Among 12 crystals of space group P3m1, we look for one whose Debye temperature is 237.75 K, allowing 9.00 K. Each candidate's Debye temperature is calculated in turn using GFN1-xTB in tblite 0.8.0. What we know beforehand is the mean atomic mass of every candidate, listed here:

| candidate | mean atomic mass (u) |
|---|---|
| Al3AsP2 | 36.3 |
| AlGa5As5P | 65.1 |
| Al8AsP7 | 31.7 |
| AlGa2As3 | 65.2 |
| Si3Ge3PbC | 65.2 |
| Al3GaIn2P6 | 47.2 |
| TiSi3C4 | 22.5 |
| Si6GeSn5 | 69.6 |
| Ga5InSbAs5 | 80.0 |
| SiGe | 50.4 |
| Si3Sn5 | 84.7 |
| Al5GaAs3P3 | 43.5 |

Earlier results for crystals of space group P3m1 show that those with a higher mean atomic mass mostly have a lower Debye temperature, and we use this to guide the choice of the next candidate.

1. We start with Si3Ge3PbC and obtain a Debye temperature of 324.00 K.
2. That is too high, so the next candidate should have a higher mean atomic mass: Ga5InSbAs5, with 80.0 u, which gives 246.05 K.

This crystal satisfies the target of 237.75 K, which ends the search.